This search looks for the biaxial strain in the (0001) plane at which the maximum zone-centre phonon frequency without LO shift of AlGaSbAs (P3m1) hits 328 cm⁻¹ to within 2 cm⁻¹, using PET-OMAD-S as implemented in UPET 0.3.1. Runs are possible only at -2, -1, 0, +1 and +2 %.

At -2 % the result is 337 cm⁻¹. Because the first run already used an extreme setting and its value was too high, the search can only move in one direction. We tried 0 % next, which gives 319 cm⁻¹. A linear estimate from the last two runs points to about -1.0 %. We run at the closest available setting, -1 %, and get 328 cm⁻¹. That meets the target of 328 cm⁻¹ within the tolerance, so no further runs are needed.

For reference, here are all the runs from this entry, in the order they were done.

| strain (%) | max. phonon at Γ, no LO shift (cm⁻¹) |
|---|---|
| -2 | 337 |
| 0 | 319 |
| -1 | 328 |